## Searching crystals that contain potassium for a target band gap

This entry identifies which of 9 crystals that contain potassium has a band gap of 2.07 eV, within 0.08 eV. It calculates the band gap for one candidate at a time with LDA in GPAW. The geometries rest on a prior relaxation with PBEsol, a different method from the one used for the values.

The following table lists the mean atomic mass of each candidate, which is already known.

| candidate | mean atomic mass (u) |
|---|---|
| KInS2 (I-42d) | 54.5 |
| K2PtIBr3 (Amm2) | 91.4 |
| K2PdBr4 (P4/mmm) | 72.0 |
| KAuO2 (Cmcm) | 67.0 |
| Rb2K2ZnP2 (R3m) | 53.8 |
| K3W2Br10O (I4/mmm) | 81.3 |
| K2Hg2SbP (P-6m2) | 105.4 |
| KLiNb2O6 (C2) | 32.8 |
| K2SnAs2S6 (P-3) | 49.0 |

Among crystals that contain potassium, a higher mean atomic mass mostly goes with a smaller band gap, according to earlier results. The search uses this to choose candidates. The first candidate is Rb2K2ZnP2. Its band gap is 0.57 eV. Too low. A candidate with a lower mean atomic mass follows, namely KLiNb2O6 at 32.8 u, and yields 3.59 eV. The last two results, joined by a straight line, point to a mean atomic mass of about 43.4 u. K2SnAs2S6 (49.0 u) lies nearest and gives 1.10 eV. The search ends without a match. The results so far and the rule that guides the search place the wanted crystal at a mean atomic mass between 32.8 u and 49.0 u, but no untried candidate falls in that range. The closest result belongs to K2SnAs2S6, at 1.10 eV.